Among 11 crystals of space group I4/mmm, we look for one with a formation energy of −1.36 eV/atom, to within 0.03 eV/atom. Candidates are calculated one after another with PBEsol in GPAW. Earlier calculations give the mean nearest-neighbour distance for each candidate, as listed below.

| candidate | mean nearest-neighbour distance (Å) |
|---|---|
| LiAg3 | 2.8212 |
| SrAl4 | 2.7828 |
| TiW2 | 2.6988 |
| TiAl2W | 2.7334 |
| Al3W | 2.6986 |
| LiAl3 | 2.8372 |
| BaPd2P2 | 2.5984 |
| ZrGa3 | 2.7353 |
| CaN2 | 1.6093 |
| SrLi2Ta2Se7 | 2.5973 |
| SrS2 | 2.4377 |

Earlier results for crystals of space group I4/mmm show that those with a larger mean nearest-neighbour distance mostly have a higher formation energy. This guides the choice of the next candidate.

First candidate: TiAl2W, with −0.22 eV/atom. Too high. Next is a crystal with a smaller mean nearest-neighbour distance, namely SrS2 (2.4377 Å), which gives −1.34 eV/atom. This crystal meets the target −1.36 eV/atom within the tolerance, so it is the one sought. The search ends after two runs.